Among 9 bismuth-doped crystals that contain lead, one was sought whose substitution energy came to -0.382 eV, to within 0.060 eV. The candidates were calculated one by one with PBEsol, using VASP 6.6.1.

Previous calculations supplied the distance to the site's neighbours of all candidates, which are set out in the following table.

| candidate | crystal structure | defect | mean distance to neighbours (Å) |
|---|---|---|---|
| ZrTiPb2O6 | P4mm | Bi-doped, cell of 30 atoms | 2.336 |
| Ca2Au2Pb | P4/mbm | Bi-doped, cell of 30 atoms | 3.485 |
| MgPb2 | P-6m2 | Bi-doped, cell of 24 atoms | 3.351 |
| Nb4Co4Sn3Pb | P-43m | Bi-doped, cell of 24 atoms | 2.577 |
| Pb2TeS | P4/mmm | Bi-doped, cell of 32 atoms | 3.099 |
| V2Pb3O8 | C2 | Bi-doped, cell of 26 atoms | 2.553 |
| SiGe2Pb | R3m | Bi-doped, cell of 28 atoms | 2.725 |
| SnPb3Te3Se | P4/mmm | Bi-doped, cell of 32 atoms | 3.185 |
| Pb6Te5Se | P-3m1 | Bi-doped, cell of 36 atoms | 3.073 |

Previous results had indicated that, among bismuth-doped crystals that contain lead, a larger distance to the site's neighbours usually meant a lower substitution energy, and candidates were chosen with this in view.

1. The first crystal calculated was Bi-doped Nb4Co4Sn3Pb. Its substitution energy came out at 1.346 eV.
2. Too high a value led to Bi-doped Ca2Au2Pb, whose distance to the site's neighbours of 3.485 Å was larger. The calculation gave -0.384 eV.

This crystal matched the target, and the search was complete after two runs.